Using MACE-MPA-0 in MACE, we vary the biaxial strain in the (0001) plane for PdS (NiAs type) until its minimum optical phonon frequency comes to 57.40 cm⁻¹, within 0.50 cm⁻¹. Keep in mind that runs can be done only at -1, 0, +1 and +2 %.

We start at 0 % and obtain 60.38 cm⁻¹. This is too high, and one run does not tell us which way to go. A second run at +1 % gives 57.46 cm⁻¹. That is close enough to the target of 57.40 cm⁻¹, and the search stops.